Exercise: screening crystals that contain antimony by band gap

Calculations with r2SCAN in VASP, one candidate at a time, are used to find which of 10 crystals that contain antimony has a band gap of 4.015 eV, within 0.100 eV.

From earlier calculations we already know the formation energy of every candidate. These values are collected in the following table.

\begin{tabular}{lr}
\hline
candidate & formation energy (eV/atom) \\
\hline
AlGa3InSbAs4 (Cm) & -0.398 \\
V3Sb2 (R-3m) & -0.206 \\
NaSbF4 (R-3m) & -2.584 \\
Ti2GaPt2Sb (I-42d) & -0.968 \\
Al4SbAsN2 (P-42m) & -0.572 \\
Al2SbAs (Pmn2\_1) & -0.417 \\
Al2Ga5InSb2P6 (Fmm2) & -0.434 \\
BSi2Sb (I-42d) & 0.134 \\
CrSbO3 (R3c) & -1.822 \\
In5Sb2AsP2 (R3m) & -0.270 \\
\hline
\end{tabular}

Since earlier results for crystals that contain antimony show the band gap mostly falling as the formation energy rises, we choose candidates with this in mind.

The first candidate is Ti2GaPt2Sb, and its band gap comes out as 0.931 eV.

Since the value is too low, we look for a lower formation energy. NaSbF4, at −2.584 eV/atom, gives 4.081 eV.

The result fits the target of 4.015 eV, so this is the crystal we wanted. In all, the search took two runs.